This memo reports a search for the share of Se replaced by S at which BiSb3Te3Se3 (Cm) has a lattice parameter b of 4.0937 Å, to within 0.0040 Å. All runs use LDA in CP2K. Runs are available only at 0, 16.7, 66.7, 83.3 and 100 %.

Run 1 was made at 66.7 % and gave 4.1150 Å.

Too high. With only one point the direction is unclear, so 100 % was tried next, giving 4.0940 Å. Since this is within tolerance, the search ends after two runs.